Problem: find a crystal among 14 crystals of space group I-4 that contain oxygen with a density of 6.542 g/cm³, within 0.200 g/cm³. Method: calculate the density with r2SCAN in VASP, candidate by candidate. The mean atomic mass of every candidate is already known and is listed below.

| candidate | mean atomic mass (u) |
|---|---|
| LaScTa2O8 | 56.1 |
| Sc2CdO4 | 38.0 |
| InCu2BO4 | 39.6 |
| ZnAgPO4 | 38.3 |
| W2SiGeO8 | 49.7 |
| GeSnO4 | 42.6 |
| Zn4SiSnO8 | 38.3 |
| LuHf2TaO8 | 70.1 |
| ZnAgAsO4 | 44.6 |
| ZrHfSiGeO8 | 41.5 |
| HfSi2SnO8 | 40.1 |
| SrCaTaGaO6 | 47.4 |
| KLaZrTiO6 | 41.3 |
| BaWMoPbO8 | 62.7 |

The choice is guided by earlier results for crystals of space group I-4 that contain oxygen, in which a higher mean atomic mass mostly comes with a higher density.

1. The search starts with Zn4SiSnO8, which gives 5.133 g/cm³.
2. Too low. A higher mean atomic mass should help, so the next candidate is SrCaTaGaO6, with a mean atomic mass of 47.4 u. It gives 6.580 g/cm³.

The search is therefore complete after two runs, and this crystal is the answer.